Among 13 crystals with the rock-salt structure, we look for one with a volume per atom of 17.5 Å³, to within 0.7 Å³. Candidates are calculated one after another with LDA in VASP.

The table below gives the known mean atomic mass of each candidate.

| candidate | mean atomic mass (u) |
|---|---|
| AgSe | 93 |
| ScS | 39 |
| LaN | 76 |
| GeC | 42 |
| BiI | 168 |
| PbS | 120 |
| ScGe | 59 |
| SrO | 52 |
| HfB | 95 |
| CaS | 36 |
| TiC | 30 |
| HgTe | 164 |
| AlAs | 51 |

Earlier results for crystals with the rock-salt structure show that those with a higher mean atomic mass mostly have a larger volume per atom. This guides the choice of the next candidate.

TiC is calculated first and gives 9.7 Å³. Too low. Next is a crystal with a higher mean atomic mass, namely LaN (76 u), which gives 17.7 Å³. This crystal meets the target 17.5 Å³ within the tolerance, so it is the one sought. The search ends after two runs.